The goal is a Debye temperature of 293.74 K, within 9.00 K. We test 10 crystals of the Cu3Au type one by one, using CHGNet 0.3.0 in the chgnet package. Known values of volume per atom from earlier calculations:

| candidate | volume per atom (Å³) |
|---|---|
| Mg3Cd | 22.0 |
| LaPd3 | 18.9 |
| Ni3Si | 10.7 |
| Ni3Ge | 11.4 |
| GdIn3 | 25.5 |
| LuIn3 | 24.5 |
| Cd3Pd | 19.3 |
| ZnPt3 | 15.2 |
| FeNi3 | 10.9 |
| TmMg3 | 24.8 |

Earlier results for crystals of the Cu3Au type show that a larger volume per atom mostly goes with a lower Debye temperature. This guides the choice.

1. First, ZnPt3: the Debye temperature is 173.89 K.
2. Since this is too low, a crystal with a smaller volume per atom is taken next: Ni3Si, with a volume per atom of 10.7 Å³, which gives 367.20 K.
3. By a straight line through the last two points, the target lies near a volume per atom of 12.4 Å³. We take Ni3Ge, with 11.4 Å³, and obtain 288.68 K.

This is the crystal sought. In total, three runs were made.